**Selecting from crystals that contain tellurium by minimum direct gap**

Our task is to find, among 11 crystals that contain tellurium, a crystal whose minimum direct gap is 0.60 eV, within 0.04 eV. Each candidate is calculated in turn with LDA, using PySCF 2.15.1. The atomic positions and cell shapes come from an earlier relaxation with r2SCAN+D3(BJ). We start from the mean atomic mass of the candidates, known in advance and given in the following table.

\begin{tabular}{lrr}
\hline
candidate & structure & mean atomic mass (u) \\
\hline
WMoTeS3 & Cm & 84 \\
Bi2Sb2Te5Se & R3m & 138 \\
Bi2Te2Se & Cm & 150 \\
ScInTe3 & P3m1 & 109 \\
Sb2TeSeS & R3m & 96 \\
Bi4Sb2Te9 & C2/m & 149 \\
Sb4Te2Se3S & Cm & 101 \\
WTeSe & P-3m1 & 130 \\
Mo2TeSe2S & Pm & 85 \\
Bi2Te2Se & R-3m & 150 \\
BiSbTe3 & R3m & 143 \\
\hline
\end{tabular}

To choose the next candidate, we use a trend seen in earlier results for crystals that contain tellurium: where the mean atomic mass is higher, the minimum direct gap is mostly smaller. Starting with Sb4Te2Se3S, we obtain 0.53 eV. This is too low, so we turn to a crystal with a lower mean atomic mass: Sb2TeSeS, whose mean atomic mass is 96 u. It gives 0.57 eV. This crystal meets the requirement, which completes the search.